## How the biaxial strain in the (100) plane is chosen to give KLaSn2O6 (P4/mmm) a wanted strain normal to the plane

Here it is shown how the biaxial strain in the (100) plane can be found at which the strain normal to the plane of KLaSn2O6 (P4/mmm) equals -0.45 % to within 0.10 %. Each run is a calculation with MACE-MPA-0 in MACE 0.3.16. It should be kept in mind that runs are possible at -1.6, -0.8, +0.8 and +1.6 % and at no other settings.

The first run is made at -1.6 %, and a value of 1.04 % is obtained. A value that is too high has been obtained. As a crystal that is stretched in a plane usually gets thinner across it, the next run is made at +0.8 %. This run yields -0.48 %. The target is therefore met within the tolerance, and the search ends here after two runs. If the runs are interpolated, exactly -0.45 % would be reached at about +0.753 %.